We have 13 sheets that contain selenium and want one whose electron affinity is 5.419 eV, give or take 0.070 eV. The electron affinity is calculated with r2SCAN+D3(BJ) in VASP 6.6.1, one candidate at a time.

Here is the band gap of every candidate, as found in earlier calculations.

| candidate | form | band gap (eV) |
|---|---|---|
| AgBiP2Se6 | 4 layers | 1.699 |
| GaSe | turned 180°, Se over a hollow | 2.023 |
| W2SeS3 | single layer | 1.895 |
| Bi2Se3 | 3 layers | 0.753 |
| Sb2Se3 | 3 layers | 0.377 |
| WSe2 | 2 layers | 1.519 |
| HfSn2Se5S | single layer | 0.736 |
| GeAsSe | 2 layers | 2.096 |
| HfTiSe4 | 2 layers | 0.161 |
| Zr2TiSe6 | single layer | 0.397 |
| ScSiSe3 | single layer | 1.638 |
| W2TeSe3 | 2 layers | 1.352 |
| GaIn5Se4S2 | 2 layers | 1.540 |

Among sheets that contain selenium, a larger band gap has mostly gone with a smaller electron affinity in earlier results, so that is our guide here.

The first candidate is Bi2Se3, and it gives 5.042 eV.

The result is below the target, so the next pick has a smaller band gap. That is Sb2Se3, with 0.377 eV, and it gives 4.880 eV.

Contrary to the rule of thumb, Sb2Se3 took us further from the target. Clearly the band gap doesn't decide everything, and the search goes on. To bring the value up to the target, we chose a crystal with a smaller band gap, namely HfTiSe4 at 0.161 eV. The result is 5.423 eV.

So this is the crystal we were looking for, and the search ends after three runs.